## Finding a crystal with a chosen minimum direct gap among crystals of space group F-43m that contain oxygen

Here we ask which of 9 crystals of space group F-43m that contain oxygen comes within 0.10 eV of a minimum direct gap of 2.63 eV. Calculations with r2SCAN in Quantum ESPRESSO 7.5 are run for one candidate after another. Before these calculations, all structures were relaxed with PBE. For every candidate, the mean atomic mass is known in advance and listed below.

| candidate | mean atomic mass (u) |
|---|---|
| KSrLaWO6 | 55 |
| SrYTaZnO6 | 52 |
| SrLaTaZnO6 | 57 |
| CsClO4 | 39 |
| KClO4 | 23 |
| RbClO4 | 31 |
| HfSiO4 | 45 |
| RbSrLaWO6 | 59 |
| HfTiO4 | 48 |

Among crystals of space group F-43m that contain oxygen, a higher mean atomic mass usually goes with a smaller minimum direct gap, according to earlier results. This helps us decide which candidate to try next. First up is SrLaTaZnO6. Its minimum direct gap is 3.96 eV. That is too high, so next we take a crystal with a higher mean atomic mass: RbSrLaWO6, whose mean atomic mass is 59 u. It gives 2.66 eV. So this crystal is the one we were searching for, and we can stop here.